# Finding the pressure that gives ZrHf2MoN4 (P4mm) its target lattice parameter a

We want the pressure at which the lattice parameter a of ZrHf2MoN4 (P4mm) comes to 3.140 Å, give or take 0.001 Å. Calculations with PBEsol in VASP 6.6.1 should tell us. The settings available for runs are 0, 2, 4 and 6 GPa, and only those.

First up is 0 GPa, giving 3.154 Å.

So far the result is too high. We know that pressure usually shortens the lattice parameters, so that points to 4 GPa as the next setting. It gives 3.140 Å.

That is inside the tolerance, so the search stops here after two runs.